Which of the films with (110) faces has the required electron affinity?

We are given 12 films with (110) faces and wish to find one whose electron affinity lies within 0.2 eV of 0.9 eV. The electron affinity is computed for a single candidate at a time, with PBE0@PBE in GPAW 26.7.0. It should be borne in mind that the atomic positions and cell shapes come from a prior relaxation with PBEsol. The following table lists the band gap of the candidates, as found in earlier calculations.

| candidate | crystal structure | film | band gap (eV) |
|---|---|---|---|
| BN(110) | zinc blende | 7.6 Å | 4.6 |
| In5Sb2As3(110) | – | 11 Å, Sb at the surface | 1.6 |
| MgSiN2(110) | I-42d | 4.9 Å | 4.0 |
| Ta2O5(110) | Cmmm | 7.3 Å | 5.3 |
| RbBr(110) | CsCl type | 17.3 Å | 5.6 |
| In2TeS(110) | Pmn2_1 | 7.8 Å | 1.9 |
| BaSrO2(110) | P4/mmm | 8.0 Å | 3.8 |
| SnSiO4(110) | C222_1 | 5.1 Å | 5.2 |
| MgCdSe2(110) | I-42d | 12.7 Å | 3.5 |
| CdS(110) | zinc blende | 12.5 Å | 3.1 |
| In2AsN(110) | – | 9 Å, N at the surface | 0.7 |
| GaAgSe2(110) | I-42d | 4.2 Å | 3.9 |

Earlier results for films with (110) faces show that those with a larger band gap mostly have a smaller electron affinity. We use this to guide the choice.

The first candidate is Ta2O5(110), whose electron affinity comes out at 2.9 eV.

Too high, so a larger band gap is wanted. We take RbBr(110) (5.6 eV), which yields 0.9 eV.

So this is the crystal we were seeking, and no further candidates need be examined.